The task: find the biaxial strain in the (0001) plane at which MgTe (wurtzite) has a maximum zone-centre phonon frequency without LO shift of 247.76 cm⁻¹, within 0.80 cm⁻¹. We use PBE in VASP for each run. Keep the available settings in mind. They are -1.5, -0.75, 0, +0.75 and +1.5 %, and nothing in between.

We start at 0 %. The result is 254.75 cm⁻¹.

Too high. We do not yet know which way the setting should move. A second run at -0.75 % gives 258.67 cm⁻¹.

A straight line through the last two runs reaches the target at about +1.34 %. The nearest available setting is +1.5 %. It gives 247.53 cm⁻¹.

Good, that is within the tolerance. No more runs are needed.

The following table sums up the runs. Rows follow the order in which they were made.

```
strain (%)  max. phonon at Γ, no LO shift (cm⁻¹)
0                                         254.75
-0.75                                     258.67
1.5                                       247.53
```